The question is at which strain along [010] under uniaxial stress the minimum direct gap of SiGeSn2O8 (Cmmm) reaches 1.431 eV, within 0.007 eV. I answer it with PBEsol calculations in Quantum ESPRESSO 7.5. Runs are available only at -0.75, 0, +0.75 and +1.5 %.

A first calculation at +0.75 % yields 1.348 eV. That is too low, and one run does not tell me which direction to go, so I tried 0 % next. It gives 1.391 eV. A linear estimate from the last two points puts the target near −0.70 %. I ran the closest setting, −0.75 %, and got 1.435 eV. That is within tolerance, so I stopped there.